Target: density of 5.079 g/cm³ for Ti7C3N4 (R3m), within 0.010 g/cm³. Setting to vary: biaxial strain in the (11-20) plane. Calculations with r2SCAN in the unnamed plane-wave code. Settings are limited to -1.5, -0.75, 0, +0.75 and +1.5 %. Other values cannot be run.

Started at 0 %. Result: 5.192 g/cm³. So far the value is too high. We know that stretching a crystal usually lowers its density. That points to +0.75 %, which gives 5.136 g/cm³. A line through the last two points hits the target near +1.51 %. Closest option is +1.5 %. Got 5.079 g/cm³. This is within the tolerance of the target. The search ends.